# Finding the share of Al replaced by Ga that gives Al2AsP (R3m) a chosen lattice parameter a

The aim is to find the share of Al replaced by Ga at which Al2AsP (R3m) has a lattice parameter a of 3.939 Å, to within 0.001 Å. Each trial setting is calculated with r2SCAN+rVV10 using the unnamed code. Runs are available at 0, 25, 50, 75 and 100 % and at no other settings.

The first run, at 50 %, gives 3.931 Å. That is below the target. To learn which way to go we need a second point, and at 100 % the result is 3.921 Å. Drawing a straight line through the last two points puts the target near 10 %. We run the closest available setting, 0 %, and obtain 3.939 Å. That is within the tolerance, and the search stops here, after three runs in total.

The following table gathers the runs described above, kept in the order in which they were done.

```
share replaced (%)  a (Å)
50                  3.931
100                 3.921
0                   3.939
```